At which biaxial strain in the (0001) plane does SiSn (wurtzite) reach a density of 4.34 g/cm³, within 0.01 g/cm³? We answer this with r2SCAN calculations in VASP 6.6.1. We can run at 0, +1, +2 and +3 % only.

We start at 0 % and obtain 4.48 g/cm³. Next comes +1 %, chosen because stretching a crystal usually lowers its density and the value so far is too high. This run gives 4.41 g/cm³. Drawing a straight line through the last two points puts the target near +2.0 %. We run the closest available setting, +2 %, and get 4.34 g/cm³. This lies within the tolerance of the target, so the search ends after three runs.

All runs, in the sequence in which they were carried out, are collected here.

```
strain (%)  density (g/cm³)
0                      4.48
1                      4.41
2                      4.34
```